## Which biaxial strain in the (0001) plane gives Ge2SiN4 (R3m) the wanted volume per atom

At which biaxial strain in the (0001) plane does Ge2SiN4 (R3m) have a volume per atom of 9.451 Å³, within 0.030 Å³? The calculations below, done with PET-OMat-S in UPET, answer this. We can only run the calculations at -1.5, -0.75, 0, +0.75 and +1.5 %.

Starting at 0 % gives 9.601 Å³.

The value so far is too high. Since stretching a crystal usually gives it more volume, the next run was -0.75 %, which gave 9.471 Å³. -0.75 % gives 9.471 Å³, which meets the target. The search took two runs.